Which of 10 crystals that contain vanadium has a formation energy of -0.2166 eV/atom, within 0.0200 eV/atom? We calculate the formation energy with PBE in GPAW, one candidate at a time.

The table below gives the mean nearest-neighbour distance for each candidate, taken from earlier calculations.

\begin{tabular}{lrr}
\hline
candidate & structure & mean nearest-neighbour distance (Å) \\
\hline
VWC & P3m1 & 2.06 \\
Ta2VC3 & I4/mmm & 2.15 \\
VNiSi & half-Heusler & 2.38 \\
Sr2VSbO6 & P4/mmm & 2.15 \\
NbV & CsCl type & 2.74 \\
VGe2 & P6\_422 & 2.61 \\
VMoP2 & Imm2 & 2.42 \\
NbVW2Si4Ge4 & Pmma & 2.64 \\
Ta2NbV2C5 & Cm & 2.12 \\
Ti3V3GaGe & R3 & 2.52 \\
\hline
\end{tabular}

For crystals that contain vanadium, earlier results suggest that the formation energy is mostly higher where the mean nearest-neighbour distance is larger. We use this as a guide.

First, NbV is calculated, with a result of 0.0495 eV/atom. The value is too high. NbVW2Si4Ge4, whose mean nearest-neighbour distance is smaller at 2.64 Å, comes next and gives -0.2167 eV/atom. With this result inside the tolerance, the search stops here, after two runs.